A target density among crystals that contain nitrogen

The aim is to find, among 13 crystals that contain nitrogen, one whose density comes to 5.547 g/cm³, within 0.300 g/cm³. I ran PBE+D3(BJ) in VASP for one candidate at a time.

I already had the mean atomic mass of each candidate. The list follows.

| candidate | structure | mean atomic mass (u) |
|---|---|---|
| CuH4C5SN3 | P2_1 | 14.41 |
| AlB3N4 | C2/m | 14.43 |
| AlAsPN | P-6m2 | 36.72 |
| Mg3Al2N4 | C2/c | 20.32 |
| AlB2N3 | Cm | 15.10 |
| MoN | P6_3mc | 54.98 |
| GaB3PN3 | Cm | 21.89 |
| WN | I4/mmm | 98.92 |
| ScB2N3 | Cm | 18.10 |
| YAl3B4N8 | Pmm2 | 20.32 |
| MoN | zinc blende | 54.98 |
| LaSbN2Cl2 | Pmm2 | 59.93 |
| AgH2N | P4_2/ncm | 30.97 |

I chose candidates using a trend from earlier results for crystals that contain nitrogen. Within this group, a higher mean atomic mass is mostly accompanied by a higher density.

The first candidate was MoN (P6_3mc). Its density came out as 9.210 g/cm³. The value lies above the target, so I went on to AgH2N, whose mean atomic mass is lower (30.97 u). It gave 5.714 g/cm³. This crystal is the one I was looking for, so the search ends here.